The question is which biaxial strain in the (10-10) plane gives Mg5ZnO6 (P31m) a volume per atom of 12.049 Å³, to within 0.020 Å³. I answered it with PET-MAD-S 1.6 calculations in UPET. Runs are only available at 0, +1, +2 and +3 %.

First run at +3 %, result 12.190 Å³.

So far the result is too high. Because stretching a crystal usually gives it more volume, the setting moves to +2 %, which gives 12.048 Å³.

That meets the target: +2 % gives 12.048 Å³, against 12.049 Å³, after two runs.

Interpolated, the exact value 12.049 Å³ falls at about +2.01 %.